**Reaching a chosen volume per atom in CoNi3Si4 (R3) by adjusting the biaxial strain in the (0001) plane**

The target is a volume per atom of 10.820 Å³ (within 0.030 Å³) for CoNi3Si4 (R3). Calculations with PET-OMAD-S in UPET 0.3.1 locate the required biaxial strain in the (0001) plane. Runs are available at -3, -1.5, 0, +1.5 and +3 % and at no intermediate values.

The first run, at 0 %, gives 10.962 Å³. At this stage the result is too high. It is known that stretching a crystal usually gives it more volume. The search therefore moves to -1.5 %, which yields 10.800 Å³. Agreement with the target of 10.820 Å³ is within the tolerance, which concludes the search after two runs.